**Which of the crystals that contain scandium has the wanted elastic constant C44**

Among 11 crystals that contain scandium, which has an elastic constant C44 of 85.0 GPa? We accept a deviation of 5.0 GPa. The elastic constant C44 comes from PET-OMAD-S calculations in UPET, one candidate at a time. The table below shows the formation energy of each candidate, as found in earlier calculations.

| candidate | structure | formation energy (eV/atom) |
|---|---|---|
| YSc2N3 | I4/mmm | -1.96 |
| Sc2AlGa2N5 | I-4m2 | -1.16 |
| Sc2AlGaN4 | P4/mmm | -1.31 |
| ScH2Cl | P6/mmm | -1.04 |
| Y2Sc2GaN5 | I4/mmm | -1.54 |
| Sc2GaN3 | P-3m1 | -1.44 |
| Y2Sc3GaN6 | R3 | -1.56 |
| Lu2ScIn9 | P-3m1 | -0.37 |
| Sc8AlInN10 | R-3m | -1.77 |
| ScInN2 | P-4m2 | -0.86 |
| Sc3PbC | Pm-3m | -0.76 |

For crystals that contain scandium, earlier results show that a higher formation energy mostly goes with a lower elastic constant C44. This guides the choice.

We start with Lu2ScIn9, which gives 21.3 GPa.

The result falls short of the target, so a lower formation energy is needed. ScH2Cl has -1.04 eV/atom and gives 5.7 GPa.

ScH2Cl breaks the rule, since its result moved away from the target. The formation energy alone does not decide. We continue. Since the value is too low, the next candidate has a lower formation energy. That is YSc2N3, with -1.96 eV/atom. Its result is 143.0 GPa.

Assuming a straight line through the last two results, the target lies at a formation energy of about -1.57 eV/atom. We pick Y2Sc3GaN6, whose formation energy of -1.56 eV/atom is closest, and get 98.5 GPa.

The last two results, joined by a straight line, point to a formation energy of about -1.44 eV/atom. Nearest among the remaining crystals is Sc2GaN3, with -1.44 eV/atom. Its result is 81.9 GPa.

The target was 85.0 GPa, and this crystal meets it. We stop after five runs.